The workflow varies the share of Gd replaced by Y for Gd2CuO4 (I4/mmm). It stops when the calculated net spin moment per atom is within 0.1 μB of 1.5 μB. All runs use PBEsol in VASP. Calculations are restricted to the settings 0, 25, 50 and 75 %.

At 50 %, the first run gives 1.0 μB. The result lies below the target. The direction of change is not yet known. The next run, at 25 %, gives 1.5 μB. The target of 1.5 μB is reached within the tolerance. The search stops after two runs.